Finding a target density among crystals of space group P4_2/mnm

Which of 11 crystals of space group P4_2/mnm has a density of 16.6 g/cm³, within 0.3 g/cm³? We calculate the density with PBE in VASP, one candidate at a time. The mean atomic mass of each candidate, known beforehand, appears below.

```
candidate  mean atomic mass (u)
AlN                        20.5
BN                         12.4
Be2Tl                      74.1
HfO2                       70.2
Zr2C                       64.8
Rb2Si                      66.3
LiCl                       21.2
Nb2W                      123.2
GaN                        41.9
MgS                        28.2
Pt2C                      134.1
```

In crystals of space group P4_2/mnm, a higher mean atomic mass usually comes with a higher density, according to earlier results. The search relies on this.

The first calculation treats Rb2Si and yields 2.1 g/cm³. The result falls short of the target. We move to a higher mean atomic mass and pick Pt2C (134.1 u), which gives 16.6 g/cm³. That is within the tolerance, so this crystal is the one sought. The search stops here.